# Choosing strain along [1-100] under uniaxial stress to set the band gap of Ga4Se3S (P3m1)

At which strain along [1-100] under uniaxial stress does the band gap of Ga4Se3S (P3m1) reach 0.725 eV, within 0.010 eV? I answer this with PBE+D3(BJ) calculations in GPAW. I can run calculations only at the following settings: -1, 0, +1 and +2 %.

The first run, at -1 %, gives 0.988 eV. My first run used the setting at one end of the range, and its result came out too high. That leaves only settings on one side, so I ran 0 % next, which gives 0.902 eV. Drawing a straight line through the last two results puts the target near +2.1 %. At +2 %, the nearest setting, I obtain 0.724 eV. The value is close enough to 0.725 eV, so I end the search after three runs.